Question: which of these 12 crystals of four elements reaches a band gap of 6.56 eV, within 0.20 eV? I answer it by calculating candidates one by one with HSE06@PBE in GPAW. I did not relax the structures again, as this had been done beforehand with r2SCAN. Known in advance is the mean atomic mass of each candidate, as follows.

```
candidate    structure  mean atomic mass (u)
SrHfSi3O9        P-6c2                    35
MgZnGa4O8        F-43m                    35
Cs2LiYCl6        Fm-3m                    57
Ba2Sn3PbO9      P4/mmm                    65
Cs2AlGaS4           C2                    61
Ba4Zr3HfS12        P-1                    69
KZr2BiO6        P4/mmm                    53
LaTaN2O           Fmmm                    73
Zn2Cd4Se5S        P3m1                    84
Ba3SrTa2O9    P6_3/mmc                    67
GaInSeS         Pmn2_1                    74
LaAl2BiO6        P-3m1                    50
```

In earlier results for crystals of four elements, the band gap is mostly smaller when the mean atomic mass is higher. This tells me which candidate to try. I begin with KZr2BiO6 and get a band gap of 3.50 eV. The result is below the target. Next I try SrHfSi3O9, whose mean atomic mass is lower (35 u), and obtain 6.59 eV. That matches the target of 6.56 eV within the tolerance, so I stop here.